At what biaxial strain in the (001) plane does the volume per atom of ZrWGe4 (P2) reach 16.40 Å³, within 0.02 Å³? We answer this with PET-MAD-S 1.6 calculations in UPET. The calculations can be done at 0, +0.5, +1 and +1.5 %. No other settings are available.

Our first setting is +1.5 %. It gives 16.78 Å³. The last value was too high. Since stretching a crystal usually gives it more volume, the right move is toward +0.5 %. The result there is 16.53 Å³. Draw a straight line through the last two results. It hits the target near -0.02 %. We run at 0 %, the closest setting we have, and get 16.41 Å³. Good, that is within the tolerance. No more runs are needed.

Below is a list of every run just described, kept in the order they were carried out.

```
strain (%),volume per atom (Å³)
1.5,16.78
0.5,16.53
0,16.41
```